Which of 11 crystals of three elements has a maximum zone-centre phonon frequency without LO shift of 647 cm⁻¹ within 20 cm⁻¹? Candidates are calculated one after the other with PBEsol in GPAW 26.7.0. Values of bulk modulus for each candidate, from earlier calculations, are listed below.

```
candidate  structure  bulk modulus (GPa)
VAlFe2       Heusler               237.7
Pb3SeS2        P-3m1                58.0
Al4SbAs3        P3m1                66.3
HfGeO4         F-43m               102.1
NaLi5As2        P3m1                32.9
ZrTaC2        P4/mmm               289.1
Cs2PtCl6       Fm-3m                12.0
Al2GaSb3        Imm2                53.9
Mg4CdO5         Immm               154.7
Ge3Te2S           Cm                45.6
ZnGeN2          R-3m               221.5
```

Earlier results show that maximum zone-centre phonon frequencies without LO shift of crystals of three elements mostly rise with their bulk moduli. The choice of candidates follows this. The first candidate is Al4SbAs3. Its maximum zone-centre phonon frequency without LO shift comes out as 374 cm⁻¹. Since the value is below the target, Mg4CdO5 is chosen next for its higher bulk modulus of 154.7 GPa. It yields 605 cm⁻¹. Below target. Next is ZnGeN2, with a higher bulk modulus (221.5 GPa). Result: 636 cm⁻¹. This is the required crystal. The search is complete after three runs.